# Finding the biaxial strain in the (0001) plane at which WMoS4 (P-6m2) reaches a target density

The aim is to find the biaxial strain in the (0001) plane at which WMoS4 (P-6m2) has a density of 6.651 g/cm³, to within 0.020 g/cm³. I use PET-OMat-S+D3(BJ) in UPET. Runs are available at -2, -1, 0, +1 and +2 % and at no other settings.

I start at 0 % and obtain 6.431 g/cm³. So far the result is too low. Because stretching a crystal usually lowers its density, the next run used −2 %. It gives 6.644 g/cm³. It matches the target of 6.651 g/cm³ within the tolerance. Search complete.